### Determining the share of As replaced by P that yields a target volume per atom in InAs (zinc blende)

At which share of As replaced by P does the volume per atom of InAs (zinc blende) come to 24.5 Å³, within a tolerance of 0.1 Å³? Calculations with LDA, carried out in GPAW, are used to answer this. Runs were possible at 0, 25, 50, 75 and 100 % only, and the discussion below is confined to these settings.

The search begins at 25 %, where the result is 26.5 Å³. Because the value is too high and one run does not show which way to move, a second setting, 50 %, is tried. The result there is 25.8 Å³.

A linear estimate based on the last two runs places the target near 96 %. The closest setting that can be used is 100 %, and there the result is 24.6 Å³. The deviation from the target is within the tolerance. The search is accordingly complete after three runs.